A computational search of crystals of space group P2/m for a specified bulk modulus

Which of 13 crystals of space group P2/m has a bulk modulus of 46.5 GPa, within 5.0 GPa? We calculate the bulk modulus one candidate at a time with MACE-MPA-0+D3(BJ) in MACE 0.3.16.

Below, each candidate is given with its formation energy from prior calculations.

| candidate | formation energy (eV/atom) |
|---|---|
| ScInCu2O4 | -1.865 |
| TlCu7O4 | -0.411 |
| BaSrP4O12 | -2.496 |
| Mg4ZrSnO8 | -2.795 |
| MgZnBr4 | -1.452 |
| ZnCdH4O4 | -1.265 |
| Sb4Te3S3 | -0.215 |
| BiSbTe2Se | -0.272 |
| MgZnCl4 | -1.683 |
| LiInBi4Sb4Te14 | -0.252 |
| MgZnI4 | -1.101 |
| Mg4TiSnO8 | -2.762 |
| As4Te4SeS | -0.056 |

Earlier results for crystals of space group P2/m show that a higher formation energy mostly goes with a lower bulk modulus, which guides the choice of candidates.

First, Sb4Te3S3 is calculated, yielding 30.5 GPa.

Since the value lies below the target, we choose TlCu7O4, a crystal with a lower formation energy (-0.411 eV/atom). It returns 72.3 GPa.

Linear estimation gives a formation energy of about -0.290 eV/atom for the target. Among the candidates left, BiSbTe2Se lies nearest at -0.272 eV/atom, and its result is 34.1 GPa.

Within the candidate set, the search yields no hit. The expected formation energy of the wanted crystal, inferred from the results and the guiding rule, lies between -0.411 eV/atom and -0.272 eV/atom. No untried candidate falls in this range. The closest computed value is 34.1 GPa, for BiSbTe2Se.